At which biaxial strain in the (001) plane does the band gap of CaSe (rock salt) come to 1.953 eV, within a tolerance of 0.007 eV? To answer this, a series of PBEsol calculations was run in Quantum ESPRESSO. Calculations are available only at -1.2, 0, +1.2 and +2.4 %, so the answer can be given only in terms of these settings.

Starting at 0 %, the first run returns 1.873 eV. Since the result is too low and the direction of change is not yet known, a second run is carried out at +2.4 %, which yields 1.955 eV. This falls within the tolerance around the target of 1.953 eV, so the search closes after two runs. By interpolation between the runs, a value of exactly 1.953 eV corresponds to a setting of about +2.34 %.